Which share of O replaced by Ge gives CaO (rock salt) a maximum gap near the Fermi level of 1.459 eV, within 0.030 eV, is determined here by calculations with r2SCAN in the unnamed code. Runs could be performed at 0, 3.7, 6.25 and 12.5 % and at no other settings.

A first calculation at 0 % gives 4.199 eV. With the first run placed at the extreme end of the range and its result too high, the search could only move in one direction. 6.25 % was therefore tried next, giving 1.397 eV. The runs at 0 % and 6.25 % lie on either side of the target. At 3.7 %, between them, the value is 1.471 eV. The result falls within the tolerance, which concluded the search. Interpolating between the runs places the exact value of 1.459 eV at about 4.11 %.